Search over thickness of a film with (10-10) faces for ZnSe (wurtzite). Target band gap: 2.087 eV within 0.040 eV. Each run is a PBE+D3(BJ) calculation in SIESTA. The available settings are 3.4, 6.9, 10.3 and 13.8 Å. No others can be run.

First setting 13.8 Å. The value comes out as 1.817 eV.

Run one was at an extreme setting. The value was below the target. Only one direction is left to search. 10.3 Å was tried next. Result: 1.929 eV.

Not far enough yet. Going on to 6.9 Å gives 2.074 eV.

This is close enough. The search is complete after three runs.